## Mean nearest-neighbour distance of Te (P3_121) as a function of share of Te replaced by Se

For Te (P3_121), we look for the share of Te replaced by Se at which the mean nearest-neighbour distance equals 2.6779 Å within a tolerance of 0.0200 Å. The answer is found by running PBE calculations in the unnamed plane-wave code at several settings. Because runs are possible only at 0, 33.3, 66.7, 83.3 and 100 %, any setting outside this list lies beyond what the data set can address.

The initial run is made at 0 % and gives 2.8889 Å.

The search began at one end of the settings, where the result turned out too high. Only one direction was left open after that, and the following run, at 33.3 %, gave 2.6778 Å. The result falls within the tolerance around the target 2.6779 Å, which ended the search after two runs.